The target is a maximum atomic spin moment of 3.92 μB (within 0.01 μB) for MnTe (I-4m2). Calculations with PBEsol in Quantum ESPRESSO locate the required pressure. Runs are available at 0, 1.5, 3 and 6 GPa and at no intermediate values.

A first calculation at 0 GPa returns 4.04 μB. Here the first setting, taken from one end of the range, gave too high a result. Consequently, the search moves to 1.5 GPa, which gives 3.98 μB. A straight line through the last two runs reaches the target near 3.0 GPa. The nearest available setting, 3 GPa, gives 3.92 μB. The result agrees with the target of 3.92 μB within the tolerance, and the search is complete.